# Finding the share of Rb replaced by Cs that gives Rb (bcc) the lattice parameter a we want

We want the share of Rb replaced by Cs at which the lattice parameter a of Rb (bcc) reaches 5.76 Å, within 0.02 Å, and we find it with PBEsol calculations in GPAW 26.7.0. The settings we can actually compute are 0, 25, 50, 75 and 100 %, and that is the full list.

We begin with 25 %, which gives 5.64 Å. That lands below the target. To see which way to go, we run a second time at 0 % and get 5.54 Å. A straight line through our last two results says about 55 %. We pick 50 %, the setting nearest to it, and get 5.76 Å. That falls inside the tolerance around the target, and we are done after three runs.